Sought is the biaxial strain in the (0001) plane at which Ge3Sn3N8 (P-6) has a band gap of 0.31 eV, within 0.02 eV. Calculations with LDA in GPAW are used. The crystal structures were relaxed with PBE before these calculations. Calculations can be carried out only at -2.4, -1.2, 0 and +1.2 %.

At 0 %, a value of 0.50 eV is obtained. Too high. A second run at −1.2 % is needed to establish the direction and gives 0.63 eV. The linear estimate based on the last two runs is +1.8 %. Taking the nearest available setting, +1.2 %, yields 0.32 eV. This result lies within the tolerance of the target value, so no further runs were made.

A complete list of the runs, in chronological order, is given below.

| strain (%) | band gap (eV) |
|---|---|
| 0 | 0.50 |
| −1.2 | 0.63 |
| 1.2 | 0.32 |